The task is to find the strain along [110] under uniaxial stress at which the density of SnO (P4/nmm) reaches 6.608 g/cm³, within 0.010 g/cm³, using LDA calculations in CP2K. Only the settings -2.4, -1.2, 0, +1.2 and +2.4 % were available for the runs.

At 0 %, the first run yields 6.714 g/cm³. So far the result is too high, and because stretching a crystal usually lowers its density, the search moves to +2.4 %. There the calculation gives 6.604 g/cm³.

With this value inside the tolerance, the search stops after two runs. For exactly 6.608 g/cm³, interpolation between the runs gives about +2.31 %.